The aim is to find, by calculation with LDA+SOC in the unnamed plane-wave code, the biaxial strain in the (001) plane for which the band gap of BaSrTi2O6 (P4mm) equals 1.76 eV within 0.01 eV. The structures used here are those obtained from a preceding relaxation with PBE. Calculations are available at -1.6, -0.8, 0, +0.8 and +1.6 % and at no other settings.

We begin at +0.8 %, where the calculation yields 1.74 eV.

With only one value, and that one below the target, the direction of the next step is not yet known. A run at 0 % is therefore added, giving 1.76 eV. That is close enough to the target of 1.76 eV, so no further run is needed.